The aim is to find the strain along [0001] under uniaxial stress at which the volume per atom of Sc (hcp) reaches 23.001 Å³, within 0.030 Å³. This is determined by calculations with PBEsol in VASP 6.6.1. Calculations are available only at the following settings: -4.5, -3, -1.5 and 0 %.

The first run, at -1.5 %, gives 23.420 Å³.
It is known that stretching a crystal usually gives it more volume. As the value was too high, the search moved to -4.5 %, and the result was 23.005 Å³.
This meets the target within the tolerance. In total, two runs were needed.